# Crystals that contain magnesium: finding a match for a target band gap

Out of 8 crystals that contain magnesium, which one has a band gap of 5.18 eV, within 0.10 eV? We calculate band gap one candidate at a time with RPBE in ABINIT 10.8.3. The atomic positions and cells were relaxed with PBEsol first. Here's the mean atomic mass of each candidate, which we already know:

```
candidate   structure  mean atomic mass (u)
Mg2SiS4        spinel                    29
MgCd3TeSe3       P3m1                    91
Mg2ZnCdO4      P4/mmm                    36
MgZnSi2N4          Pc                    25
Mg2SiO4        spinel                    20
MgSc4ZnS8       F-43m                    38
MgSiP2          I-42d                    29
MgBi          WC type                   117
```

In crystals that contain magnesium, the trend from earlier results is that the band gap is mostly smaller where the mean atomic mass is higher. We'll let that guide the choice. We begin with MgSc4ZnS8 and get a band gap of 1.10 eV. Too low. Next is MgZnSi2N4, whose mean atomic mass is lower at 25 u, and it gives 3.57 eV. This is too low. A crystal with a lower mean atomic mass is next. This is Mg2SiO4, with a mean atomic mass of 20 u. It gives 5.21 eV. That's within the tolerance of the target, so we have found our crystal.